The aim was to find the biaxial strain in the (001) plane for which the band gap of ZnInSiN3 (Cc) equals 1.58 eV to within 0.01 eV. To this end, PBEsol calculations were run with VASP. For this search, computations are limited to the settings -1.2, 0, +1.2 and +2.4 %.

Initially, 0 % was used, and 1.56 eV was obtained.
The first value lies below the target. To establish which way to proceed, a second run was carried out at +1.2 %. The result was 1.52 eV.
The previous change increased the deviation from the target. The direction was therefore reversed, and a run at −1.2 % gave 1.58 eV.
The target of 1.58 eV is thus met within the tolerance, and the search is ended after three runs.